The question is which of 12 copper-doped crystals has a change in volume per atom of -2.426 %, within 0.200 %. It is answered by calculating the change in volume per atom of the candidates one by one, with LDA in CP2K 2026.2. From earlier calculations, the distance to the site's neighbours is already available for every candidate. These values are shown below.

| candidate | crystal structure | defect | mean distance to neighbours (Å) |
|---|---|---|---|
| Sn2TeS | R-3m | Cu-doped, cell of 28 atoms | 2.741 |
| ZnS | zinc blende | Cu-doped, cell of 32 atoms | 2.245 |
| MoSe2 | P6_3/mmc | Cu-doped, cell of 24 atoms | 2.503 |
| Ge6Te5S | P1 | Cu-doped, cell of 24 atoms | 2.860 |
| AlAs | zinc blende | Cu-doped, cell of 32 atoms | 2.357 |
| NiSi2 | fluorite | Cu-doped, cell of 24 atoms | 2.368 |
| MoSnS4 | P-6m2 | Cu-doped, cell of 24 atoms | 2.394 |
| MgSc2Se4 | I4_1/amd | Cu-doped, cell of 28 atoms | 2.398 |
| Co2NiS4 | spinel | Cu-doped, cell of 28 atoms | 2.186 |
| GeSb2Te2S2 | R3m | Cu-doped, cell of 28 atoms | 2.681 |
| Sb | R-3m | Cu-doped, cell of 32 atoms | 2.847 |
| CoNi3Si8 | Pmmm | Cu-doped, cell of 24 atoms | 2.360 |

The choice of candidates can be guided by earlier results for copper-doped crystals. In those, the change in volume per atom was mostly smaller when the distance to the site's neighbours was larger. The calculation is first made for Cu-doped ZnS, giving -0.829 %. The result lies above the target. For this reason Cu-doped MgSc2Se4 is taken next, as its distance to the site's neighbours is larger (2.398 Å). A value of -2.416 % is obtained. The target, -2.426 %, is met within the tolerance, so the search ends with this crystal after two runs.